### Finding a crystal with a target volume per atom among crystals of space group Fm-3m

In this example we have 10 crystals of space group Fm-3m and want to find one whose volume per atom is 16.229 Å³, within 0.100 Å³. The volume per atom is calculated for one candidate at a time, using MACE-MPA-0 in MACE.

Before calculating anything, we collect the known mean atomic mass of every candidate in a table.

```
candidate	mean atomic mass (u)
Mg2ZrTiO6	28.4
LiOsSi2O6	34.9
Sr2TaGaO6	52.2
Ba2ZnWO6	62.0
TiW3	149.8
Ba2TaRuO6	65.3
SrCaSn2O6	46.1
Cs2TeI6	128.3
Ba2LaIrO6	70.2
CaPb2TeO6	67.8
```

For crystals of space group Fm-3m, earlier results suggest that a higher mean atomic mass usually goes together with a larger volume per atom. This gives us a useful hint about which candidate to try next.

To get started, we calculate Ba2ZnWO6 and obtain 14.081 Å³.

This is too low, so we next try a crystal with a higher mean atomic mass: Ba2LaIrO6, whose mean atomic mass is 70.2 u. It gives 16.248 Å³.

That is close enough to 16.229 Å³, which makes this crystal the one we wanted. We needed two runs to find it.